Here I looked for the strain along [11-20] under uniaxial stress that gives BN (P-6m2) a transverse strain of −0.079 %, allowing a deviation of 0.020 %. All runs used GFN1-xTB in tblite 0.8.0. Since the calculations can only be done at -1, -0.5, +0.5 and +1 %, the question really comes down to which of these settings gets closest.

At −1 %, the starting point, the result is 0.154 %. The current result is too high, and a crystal that is stretched in one direction usually shrinks across it. Putting those two together, the next setting to try was +0.5 %. It gave −0.092 %.

That is within the tolerance, so the search stops here. An interpolation between the runs puts exactly −0.079 % at about +0.421 %.